The search covers 15 crystals that contain zirconium, and ends when a candidate with a volume per atom of 10.752 Å³, within 0.300 Å³, is found. Each PBEsol calculation is done in the unnamed code. Each candidate's mean atomic mass is available beforehand and is given in the table.

| candidate | mean atomic mass (u) |
|---|---|
| ZrTaGe2 (P4/mmm) | 104 |
| Zr2Ta2ReW (C2/m) | 152 |
| ZrNb2V2N5 (Imm2) | 45 |
| Zr2TiSi2 (P4/mbm) | 57 |
| ZrGeO4 (P4/mmm) | 38 |
| ZrInN2 (P4/nmm) | 59 |
| Ba3ZrHf2O9 (P-3m1) | 67 |
| Zr2Pb3S7 (I4/mmm) | 86 |
| Ba3Zr2HfO9 (P-3m1) | 61 |
| ZrPdSi (P-62m) | 75 |
| ZrNbMo2N4 (P2/m) | 54 |
| ZrHfSi4 (P-1) | 64 |
| Zr4Ti4Cu3Ag (I4mm) | 71 |
| ZrNb5N6 (P-6m2) | 53 |
| Zr3TiO8 (P2/m) | 37 |

Earlier results for crystals that contain zirconium show that those with a higher mean atomic mass mostly have a larger volume per atom, which guides the choice of candidate.

The first calculation, for ZrInN2, gives a volume per atom of 12.246 Å³. The result exceeds the target, so a crystal with a lower mean atomic mass is needed. ZrNb5N6, with 53 u, gives 10.630 Å³. That matches the target of 10.752 Å³, and the search stops after two runs.